### A target density among crystals that contain niobium

Using r2SCAN in the unnamed code, candidates from 13 crystals that contain niobium are calculated one after the other until one has a density within 0.20 g/cm³ of 6.93 g/cm³. Already available for every candidate is the mean atomic mass, listed here.

```
candidate  structure  mean atomic mass (u)
NbMo3           Immm                  95.2
Nb3W5            R32                 149.7
NbPSe           Immm                  67.6
NbAl5           R-3c                  38.0
La3NbO7         Pnma                  56.5
NbSiAs        P4/nmm                  65.3
TiNbC2         P-3m1                  41.2
TiTaNb2C4       P4mm                  57.8
Nb3Cu           Cmmm                  85.6
Nb2O5           Pmm2                  38.0
YScTaNbO8         P2                  44.6
Nb2GeSn        P-6m2                  94.3
Nb3Mo           Cmcm                  93.7
```

Previous data on crystals that contain niobium link a higher mean atomic mass to a higher density in most cases, and that steers which candidate comes next.

First candidate: Nb2O5, with a density of 5.08 g/cm³.

With the value too low, TiTaNb2C4 comes next for its higher mean atomic mass of 57.8 u, and it gives 8.76 g/cm³.

The two most recent results, joined by a straight line, point to a mean atomic mass of roughly 48.0 u. YScTaNbO8, with 44.6 u, is the nearest remaining candidate, and its calculation gave 6.12 g/cm³.

Below target, so the next pick is La3NbO7, whose mean atomic mass, 56.5 u, is higher. Result: 6.20 g/cm³.

All four runs are done, and the search stops without a crystal that meets the target of 6.93 g/cm³. By the rule we followed and the values in hand, the mean atomic mass should lie between 56.5 u and 57.8 u. Among the candidates not yet tried, none lies there. Best so far: La3NbO7, with 6.20 g/cm³.